# Search for the biaxial strain in the (001) plane at which LiPtSi (half-Heusler) reaches a given density

Goal: a density of 8.14 g/cm³ for LiPtSi (half-Heusler), within 0.01 g/cm³, by varying the biaxial strain in the (001) plane. All runs use PBEsol in GPAW 26.7.0. The available settings are 0, +1, +2 and +3 %. Runs at other settings are not possible.

The search starts at 0 % with a result of 8.30 g/cm³. The current value is too high. Since stretching a crystal usually lowers its density, the next run uses +1 %, which gives 8.25 g/cm³.

A straight line through the last two runs reaches the target at about +3.2 %. The nearest available setting, +3 %, gives 8.13 g/cm³. With this result inside the tolerance, the search for 8.14 g/cm³ is complete.